At what strain along [001] under uniaxial stress does the band gap of Nb2O5 (C2/m) come to 4.92 eV, within 0.02 eV? This is settled by calculations with GPAW using GLLB-SC. The structures had been optimised beforehand with HSE06, a different method from that of the present calculations. In practice this question can only be addressed at -1.2, 0, +1.2 and +2.4 %, since these are the only settings at which runs are possible.

At 0 %, the initial calculation yields 4.67 eV.

This value is too low, and since a single run cannot show which direction to take, a second run is made at +1.2 %, giving 4.80 eV.

A linear estimate based on the two latest runs gives roughly +2.3 %, and the calculation at the closest available setting, +2.4 %, returns 4.91 eV.

Since this meets the target of 4.92 eV within the tolerance, the search ended here, having required three runs in all.

The runs described above are collected in the following table in the order in which they were carried out.

```
strain (%)  band gap (eV)
0                    4.67
1.2                  4.80
2.4                  4.91
```